Tuning the effective electron mass of W3MoSe8 (P-6m2) through the pressure

At which pressure does the effective electron mass of W3MoSe8 (P-6m2) come to 0.469 mₑ, within 0.009 mₑ? This is answered with calculations using PBE+D3(BJ) in VASP. At settings other than 0, 2, 4 and 8 GPa, no runs could be done.

At 0 GPa, the first calculation gives 0.495 mₑ. With the first run at the limit of the range and its value too high, only the settings on the far side were left to try. 4 GPa came next and gave 0.426 mₑ. A linear estimate based on the last two runs points to about 1.5 GPa. We therefore run at 2 GPa, the closest available setting, and obtain 0.452 mₑ. The search ended without a match. Between the adjacent settings 0 GPa and 2 GPa the result passes 0.469 mₑ, but neither setting is within the tolerance. The best is 2 GPa, with 0.452 mₑ, and a straight line between the two points reaches the target at about 1.2 GPa.